Looking for a target minimum direct gap among crystals of four elements

So we have 9 crystals of four elements to pick from. Target minimum direct gap: 1.95 eV, tolerance 0.07 eV. Calculations are PBE+D3 in PySCF 2.15.1, one crystal at a time. Structures first, then these numbers. The structures were relaxed with PBEsol.

First, the mean atomic mass. We already have it for all of them:

```
candidate,structure,mean atomic mass (u)
CsSnI2Br,P4/mmm,117.06
Al2Ga3InN6,P3m1,38.50
Al2GaInN4,P-42m,36.82
AlGa2BAs4,Pm,59.62
Cd2HgSe2S,Imm2,102.57
Al2Ga3InAs6,P3m1,68.96
AlGa2BN4,Pm,29.16
AlCuAs2P2,C2,50.39
Al2Ga3InP6,P3m1,46.98
```

Earlier results for crystals of four elements show a pattern. Those with a higher mean atomic mass mostly have a smaller minimum direct gap. We use that to pick the next candidate.

First candidate: AlGa2BN4. Result: 2.95 eV.

That's above the target. We go for a higher mean atomic mass: Al2Ga3InAs6, with 68.96 u. Result: 0.25 eV.

A linear estimate from the last two results says: mean atomic mass near 43.90 u. The nearest candidate left is Al2Ga3InP6, with 46.98 u. Result: 1.28 eV.

Linear estimate: a mean atomic mass of about 32.68 u. Closest remaining: Al2GaInN4, at 36.82 u. Value: 1.99 eV.

So this is the crystal we were looking for.